The task for CoNiSiGe (P2_1) is to find the biaxial strain in the (010) plane that brings its density to 7.47 g/cm³, within 0.02 g/cm³, using MACE-MPA-0 calculations in MACE 0.3.16. Runs can be done at -3, -1.5, 0, +1.5 and +3 % only.

Run 1, at −1.5 %, comes out at 7.83 g/cm³. Current result is too high, and stretching a crystal usually lowers its density. That points to 0 %, which comes out at 7.72 g/cm³. The target should fall at about +3.4 %, going by a straight line through the last two runs. +3 % is the nearest available choice and gives 7.47 g/cm³. Close enough to 7.47 g/cm³. Done after three runs.